### Selecting one of the crystals of three elements by its Fermi velocity

Among 9 crystals of three elements, I searched for one whose Fermi velocity equals 5.18 ×10⁵ m/s to within 0.10 ×10⁵ m/s, using BLYP calculations in Quantum ESPRESSO, one candidate at a time. Before these calculations, I relaxed all structures with r2SCAN. The following table lists the mean atomic mass of each candidate, which was known before the search.

```
candidate  structure  mean atomic mass (u)
InAgAu2        I-4m2                154.16
TaNbC2        P4/mmm                 74.47
PdTeSe          P3m1                104.33
TaNbB2        P4/mmm                 73.87
InNiAu2        I-4m2                141.86
TiPtSi2         Pmmm                 74.78
NaTaP2          R-3m                 66.47
NaTaAs2         R-3m                 88.45
AgPtBi2        P-3m1                180.23
```

Earlier results for crystals of three elements show that those with a higher mean atomic mass mostly have a higher Fermi velocity. I used this to guide the choice of the next candidate.

For the first candidate, TaNbC2, the calculation gives 8.31 ×10⁵ m/s. To bring the result down, I turned to NaTaP2, which has a lower mean atomic mass of 66.47 u. Its result is 5.17 ×10⁵ m/s. This crystal is therefore the one I was looking for.